# Ti4Si3Ge (P2/m): density as controlled by biaxial strain in the (001) plane

Target: a density of 4.795 g/cm³ ± 0.005 g/cm³ for Ti4Si3Ge (P2/m). The setting varied is biaxial strain in the (001) plane, and each run is a PET-OMat-S calculation in UPET. The available settings are limited to -1, -0.5, 0, +0.5 and +1 %.

The first run, at 0 %, gives 4.785 g/cm³. The value so far is too low. Since stretching a crystal usually lowers its density, the next run used -0.5 %, which gave 4.812 g/cm³. Between the neighbouring settings -0.5 % and 0 % the result passes through 4.795 g/cm³, but no available setting lands within the tolerance. The best is 0 %, which gave 4.785 g/cm³. By linear interpolation the target would be reached at about -0.19 %.